# Matching a desired ionisation energy within films with (11-20) faces

Among 16 films with (11-20) faces, the one with an ionisation energy of 4.568 eV, within 0.090 eV, was sought. The ionisation energy was calculated for one candidate at a time with HSE06 in VASP 6.6.1. The crystal structures had previously been relaxed with PBEsol. The band gap of each candidate, as known from earlier calculations, is listed in the following table.

```
candidate         crystal structure    film  band gap (eV)
B2PN(11-20)                     R3m   7.2 Å            1.0
MgTiIn2N4(11-20)              P-6m2   8.8 Å            1.2
SnPbTeS(11-20)                  R3m   6.5 Å            0.7
MgZnSe2(11-20)                 P3m1   4.1 Å            3.9
AlBP2(11-20)                    R3m   7.0 Å            1.5
MnCdTe2(11-20)                 P3m1   6.8 Å            2.1
Tl2BrCl(11-20)                 R-3m   9.1 Å            3.7
Mg2ZnCdO4(11-20)               P3m1   8.3 Å            3.1
Al3GaSb4(11-20)                 R3m   8.7 Å            1.3
MgGeN2(11-20)                  P3m1  11.2 Å            1.9
Al2AsP(11-20)                  P3m1  11.8 Å            2.3
Na3I2Br(11-20)                P-6m2   8.6 Å            4.6
ScGaN2(11-20)                   R3m   9.9 Å            2.7
LiCuBrCl(11-20)                P3m1   7.8 Å            4.1
LiScTe2(11-20)                  R3m   6.9 Å            2.0
TiSiC2(11-20)                   R3m   4.8 Å            0.8
```

Among films with (11-20) faces, a larger band gap has been found in earlier results to go mostly with a higher ionisation energy, and the choice of candidates was guided accordingly. The first candidate is LiScTe2(11-20), whose ionisation energy was calculated as 5.718 eV. As the value exceeded the target, SnPbTeS(11-20), whose band gap is smaller at 0.7 eV, was calculated next and gave 4.580 eV. Since the result corresponds to the target of 4.568 eV, this crystal was taken as the one sought.